Using PBE in CP2K, runs on TaTeS (single layer) are made at several values of biaxial strain in its plane until the maximum zone-centre phonon frequency without LO shift comes to 309 cm⁻¹, within 1 cm⁻¹. Only the settings 0, +1, +2 and +4 % were available for the calculations.

The initial run at 0 % returned 315 cm⁻¹. Because the first run was made at the extreme setting and its result was too high, the search can proceed in one direction only. The run at +2 % followed and gave 303 cm⁻¹. The last two results, joined by a straight line, indicate roughly +1.0 %. At +1 %, the closest setting, the result was 309 cm⁻¹. The result agrees with the target of 309 cm⁻¹ within the tolerance, so no further runs are needed. The search took three runs.